## On the biaxial strain in the (11-20) plane required for a given effective electron mass of ZnTe (wurtzite)

At what biaxial strain in the (11-20) plane does the effective electron mass of ZnTe (wurtzite) reach 0.081 mₑ, to within 0.002 mₑ? This question is addressed here by calculations with PBEsol+D3 in SIESTA. The set of settings at which calculations were possible is limited to -3, -1.5, 0, +1.5 and +3 %.

The search begins at -1.5 %, where the value obtained is 0.124 mₑ. The value lies above the target. To establish the direction in which to proceed, a second run is made at +1.5 %, with the result 0.087 mₑ. Although the previous step brought the value closer to the target, it did not go far enough. The next run is made further on, at +3 %, and yields 0.082 mₑ. Since this agrees with the target of 0.081 mₑ to within the tolerance, the search concludes after three runs.